Which of 14 point defects in crystals that contain strontium reaches a maximum gap near the Fermi level of 1.5 eV, within 0.1 eV? To answer this, I computed the maximum gap near the Fermi level of one candidate at a time with HSE06 in the unnamed code. From earlier calculations, I compiled the distance to the site's neighbours of all candidates, as listed below.

| candidate | crystal structure | defect | mean distance to neighbours (Å) |
|---|---|---|---|
| SrZrO3 | Pnma | Se-doped, cell of 40 atoms | 2.501 |
| SrSnO3 | Imma | 16.7% S | 2.479 |
| Sr5TeSe4 | I4/m | As-doped, cell of 40 atoms | 3.205 |
| SrCuSeF | P4/nmm | S-doped, cell of 32 atoms | 2.415 |
| BaSrCa2Sb2O | I4mm | S-doped, cell of 35 atoms | 2.715 |
| Sr3Ti2O7 | I4/mmm | P-doped, cell of 48 atoms | 2.343 |
| Sr3SiO | Imma | Ge-doped, cell of 40 atoms | 3.575 |
| SrTiO3 | I4/mcm | Rh-doped, cell of 40 atoms | 2.734 |
| SrO2 | Cmcm | 25% Ba | 2.649 |
| SrGa2Te4 | Cccm | Ba-doped, cell of 28 atoms | 3.584 |
| Sr3MoO6 | P2_1/c | Se-doped, cell of 40 atoms | 2.651 |
| Sr2SnO4 | Cmce | Ge-doped, cell of 28 atoms | 1.922 |
| SrWO4 | I4_1/a | 10% Lu | 2.398 |
| SrRuP2O8 | C2/m | 3.12% N | 1.676 |

Within point defects in crystals that contain strontium, earlier calculations show that the maximum gap near the Fermi level mostly moves against the distance to the site's neighbours, such that a larger distance to the site's neighbours means a smaller maximum gap near the Fermi level. The search followed this trend.

The search opened with Ge-doped Sr3SiO, which yielded 0.6 eV.

With the result too low, I selected As-doped Sr5TeSe4, which has a smaller distance to the site's neighbours of 3.205 Å. It yielded 1.4 eV.

With this result inside the tolerance, I identified this crystal as the one sought.